The question is which of 9 crystals that contain indium has a Fermi velocity of 12.62 ×10⁵ m/s, within 0.30 ×10⁵ m/s. The Fermi velocity is calculated for one candidate at a time with optB88-vdW in VASP. The crystal structures had been relaxed with PBEsol before these calculations.

Already available for all candidates is the mean atomic mass, as listed below.

| candidate | mean atomic mass (u) |
|---|---|
| In3Au (I4/mmm) | 135.36 |
| In3Cu (I4/mmm) | 102.00 |
| InCuPd2 (P-6m2) | 97.80 |
| InCuSO (R3m) | 56.61 |
| In3Cu (C2/m) | 102.00 |
| AlInAs2 (Amm2) | 72.91 |
| AlInBi2 (Amm2) | 139.94 |
| InAgPI (R3m) | 95.14 |
| In3Cu (Cu3Au type) | 102.00 |

For crystals that contain indium, earlier results indicate that the Fermi velocity is mostly higher when the mean atomic mass is higher. This trend was applied when selecting candidates.

A first calculation for InCuPd2 yields 5.40 ×10⁵ m/s.

Since the value is too low, a higher mean atomic mass is looked for. In3Au (135.36 u) is chosen and gives 12.63 ×10⁵ m/s.

Since the result lies within the tolerance of the target, the search among the crystals is ended here, after two runs.